The question was at which biaxial strain in the (010) plane the in-plane stress of Cu2Ir2W3Mo (Pm) reached 9.6 GPa, within 1.0 GPa. We answered it with SevenNet-l3i5 calculations in SevenNet. The available settings were -3, -1.5, +1.5 and +3 %. No others could be used.

A first run at +1.5 % came out at 5.7 GPa. We had a value that was too low. The physics was clear: more stretching needs more tensile stress. So +3 % came next. Its result was 10.1 GPa. This lay within the tolerance of the target, so we stopped.